Among 13 crystals that contain mercury, we search for one whose maximum zone-centre phonon frequency without LO shift equals 180 cm⁻¹ to within 20 cm⁻¹. Each candidate is calculated in turn with MACE-MPA-0 in MACE 0.3.16. As a starting point, the following table gives the bulk modulus of each candidate, taken from earlier calculations.

| candidate | structure | bulk modulus (GPa) |
|---|---|---|
| AlGaHgO4 | R3m | 154 |
| LuYHg6 | R-3m | 57 |
| Cd4HgTe5 | Imm2 | 34 |
| Y4CdAgHg2 | R-3m | 61 |
| Mn5HgTe6 | P3m1 | 40 |
| KFe2Hg9 | P6/mmm | 27 |
| Mg3Zn2HgO6 | Cm | 105 |
| LuHg | CsCl type | 71 |
| Zn2HgO3 | C2 | 109 |
| Li6HgCl8 | Fm-3m | 33 |
| Zn7HgS8 | P3m1 | 67 |
| Hg6SeS5 | P3m1 | 46 |
| MgZn2HgO4 | Ima2 | 96 |

Among crystals that contain mercury, a higher bulk modulus has mostly gone together with a higher maximum zone-centre phonon frequency without LO shift in earlier results, and the search makes use of this. A first calculation on MgZn2HgO4 yields 548 cm⁻¹. This is too high, so a crystal with a lower bulk modulus is chosen next: KFe2Hg9, with a bulk modulus of 27 GPa. It gives 188 cm⁻¹. The search thus ends with this crystal, which matches the target of 180 cm⁻¹ within the tolerance. In total it took two runs.